## Matching a set effective electron mass among crystals that contain selenium

This search goes through 9 crystals that contain selenium, one at a time, until one shows an effective electron mass of 0.442 mₑ within 0.009 mₑ. Method: PBEsol+D3(BJ) in GPAW. These calculations use structures previously relaxed with PBE+D3(BJ). Minimum direct gap of each candidate, from earlier calculations:

```
candidate	structure	minimum direct gap (eV)
GaInSeS	R3m	0.7
Bi2SeS2	Pm	0.4
Ga6In2Se5S3	P3m1	0.7
In2SeS	P6_3mc	0.5
GaIn3Se2S2	P3m1	0.5
Sn4SeS7	P3m1	1.0
Al4TeSe2S	P3m1	1.2
Ga3Se2S	Cm	0.9
Sn4Se3S5	P3m1	0.9
```

For crystals that contain selenium, earlier calculations found a larger effective electron mass mostly where the minimum direct gap is larger. The next candidate is picked on that basis.

The search begins with Bi2SeS2, whose effective electron mass is 0.176 mₑ.

Since the value is too low, Sn4SeS7 is tried next for its larger minimum direct gap of 1.0 eV. It gives 0.328 mₑ.

That is below the target, so the next candidate should have a larger minimum direct gap: Al4TeSe2S, whose minimum direct gap is 1.2 eV. It gives 0.442 mₑ.

Close enough to 0.442 mₑ, so this crystal is the one looked for.